Tuning the mean nearest-neighbour distance of Zn2GaAgSe4 (I-42m) by strain along [110] under uniaxial stress

The strain along [110] under uniaxial stress is varied until the calculated mean nearest-neighbour distance of Zn2GaAgSe4 (I-42m) comes within 0.001 Å of 2.451 Å. All runs use r2SCAN in the unnamed plane-wave code. Runs are restricted to the settings -2.4, -1.2, 0, +1.2 and +2.4 %.

Starting at 0 %, the calculation gives 2.454 Å. At this stage the result was too high. It is known that stretching a crystal usually moves its atoms apart. Accordingly, the search moved to −1.2 %, where the calculated value was 2.451 Å. This result lies within the tolerance, and the search ended.